For BaZrAl2O6 (R32), the pressure is adjusted until the mean nearest-neighbour distance comes to 1.9930 Å, within 0.0007 Å. The mean nearest-neighbour distance is calculated with PET-OMAD-S in UPET. Runs are available only at 0, 1.5, 3 and 4.5 GPa.

At 3 GPa, the first run gives 1.9830 Å.
The last result was too low. The next setting was chosen on the side indicated by a known effect. That effect is that pressure usually brings the atoms closer together. With 0 GPa, the value is 1.9931 Å.
The target of 1.9930 Å is reached within the tolerance. The search ends here after two runs.